## Tuning the minimum direct gap of Li2WSnO6 (P4/m) through the pressure

Using PBE in GPAW 26.7.0, we search for the pressure that gives Li2WSnO6 (P4/m) a minimum direct gap of 2.420 eV, within 0.008 eV. All structures used here had first been relaxed with PBEsol. At settings other than 0, 2.5, 5 and 10 GPa, no runs could be done.

Starting at 0 GPa gives a value of 2.377 eV. With the first run at the limit of the range and its value too low, only the settings on the far side were left to try. 2.5 GPa came next and gave 2.418 eV. This meets the target within the tolerance, which ended the search.